The aim here is to find the share of Sc replaced by Mn at which ScS (rock salt) attains a longitudinal speed of sound of 6.298 km/s, to within 0.040 km/s. The longitudinal speed of sound is computed with PET-OMat-S in UPET. No settings other than 0, 25, 50 and 75 % were considered in the runs.

A first calculation at 0 % gives a value of 6.471 km/s. Starting from an end setting, the search obtained a value above the target, so only settings on the opposite side remain under consideration. Of these, 25 % is taken next and gives 6.293 km/s. This meets the target of 6.298 km/s within the tolerance, which concludes the search after two runs.